The shear modulus of 12 crystals that contain aluminium is not yet known. One with 37.0 GPa, within 3.0 GPa, is wanted. They are calculated one at a time with PET-OMat-S in UPET 0.3.1.

Earlier calculations give the formation energy for each candidate. They are listed below.

```json
[
  {"candidate": "ScAl3Ga4N8 (Pm)", "formation energy (eV/atom)": -0.980},
  {"candidate": "Al2GaSb2As (Pm)", "formation energy (eV/atom)": -0.217},
  {"candidate": "AlGa2As3 (Imm2)", "formation energy (eV/atom)": -0.380},
  {"candidate": "GaAlSb2 (R3m)", "formation energy (eV/atom)": -0.143},
  {"candidate": "Al4CoNi2Ir (Pmmm)", "formation energy (eV/atom)": -0.702},
  {"candidate": "Al2Ga2PdGe (R3m)", "formation energy (eV/atom)": -0.248},
  {"candidate": "Y6AlGaC2 (P4/mmm)", "formation energy (eV/atom)": -0.493},
  {"candidate": "TiAl2Co2W (Pm)", "formation energy (eV/atom)": -0.290},
  {"candidate": "AlGaBiP (Pmm2)", "formation energy (eV/atom)": -0.118},
  {"candidate": "Al2In3As4P (Cm)", "formation energy (eV/atom)": -0.331},
  {"candidate": "Hf8Al2C3N3 (P3m1)", "formation energy (eV/atom)": -1.194},
  {"candidate": "AlGa3Sb2P2 (Fmm2)", "formation energy (eV/atom)": -0.238}
]
```

In crystals that contain aluminium, formation energy and shear modulus mostly move in opposite directions, according to earlier results. So a higher formation energy points to a lower shear modulus. This guides the choice.

The first calculation, for Al2GaSb2As, gives 30.9 GPa. Since this falls short of the target, the search moves to a lower formation energy. TiAl2Co2W has -0.290 eV/atom and gives 110.0 GPa. The linear estimate from the last two results is a formation energy of about -0.223 eV/atom. Among the remaining candidates, AlGa3Sb2P2 is nearest, with -0.238 eV/atom. The result is 35.5 GPa. This is the crystal that was sought. The search ends.